### Searching crystals of space group Fm-3m for a target bulk modulus

This part records a search among 10 crystals of space group Fm-3m for a bulk modulus of 94.37 GPa, within 7.00 GPa. Each candidate was calculated on its own with PET-OMat-S in UPET.

Each candidate's volume per atom is known from earlier calculations and is given in the following table.

\begin{tabular}{lr}
\hline
candidate & volume per atom (Å³) \\
\hline
K6MnCl8 & 32.925 \\
SrRu2PbO6 & 12.617 \\
Fe3Si & 10.854 \\
Na6MnCl8 & 24.228 \\
FeCo8Se8 & 16.186 \\
Ca2NiMoO6 & 11.976 \\
ZrNiF6 & 16.478 \\
Ca2CrReO6 & 11.905 \\
MnFeNi6 & 11.151 \\
Li6MnCl8 & 18.497 \\
\hline
\end{tabular}

Earlier results show that, among crystals of space group Fm-3m, a larger volume per atom mostly goes with a lower bulk modulus. This guided which candidate I tried next.

I calculated SrRu2PbO6 first. The result was 156.76 GPa. The result was above the target, so the next run was Li6MnCl8, with its larger volume per atom of 18.497 Å³. It gave 26.23 GPa. The last two results place the target at a volume per atom of about 15.427 Å³ on a straight line. Nearest among the remaining crystals is FeCo8Se8 (16.186 Å³), which gave 95.17 GPa. The value is close enough to 94.37 GPa, so this crystal is the one I wanted, found after three runs.